**Minimum optical phonon frequency of LiNbO2 (P6_3/mmc) as a function of biaxial strain in the (10-10) plane**

The task is to locate the biaxial strain in the (10-10) plane for which the minimum optical phonon frequency of LiNbO2 (P6_3/mmc) equals 77.64 cm⁻¹, with a tolerance of 1.00 cm⁻¹. All runs use SOGGA in VASP 6.6.1. Calculations are available only at -2, -1, 0, +1 and +2 %, so the question can be answered only for these settings.

The search begins at 0 %, where the result is 73.05 cm⁻¹. Because the value falls short of the target and one run gives no direction, the next calculation is made at +2 %, with the result 60.60 cm⁻¹. From a straight line through the latest two points, the target is expected at about -0.7 %. The next run therefore uses -1 %, the closest available setting, and yields 77.04 cm⁻¹. That value is acceptable, and the search is complete.